On the biaxial strain in the (0001) plane needed for a given band gap in GaInSe2 (P3m1)

The question here is the biaxial strain in the (0001) plane at which GaInSe2 (P3m1) attains a band gap of 1.35 eV, within 0.03 eV, and it is answered by calculations with GLLB-SC in GPAW. The crystal structures had been relaxed with r2SCAN+D3(BJ) before these calculations. Runs could be performed at -0.75, 0, +0.75 and +1.5 % and at no other settings.

Starting at 0 %, the value obtained is 1.17 eV. Too low as it stands, the result leaves the direction open, so the next run is placed at −0.75 %. It gives 1.37 eV. With 1.37 eV at −0.75 %, the search ends after two runs.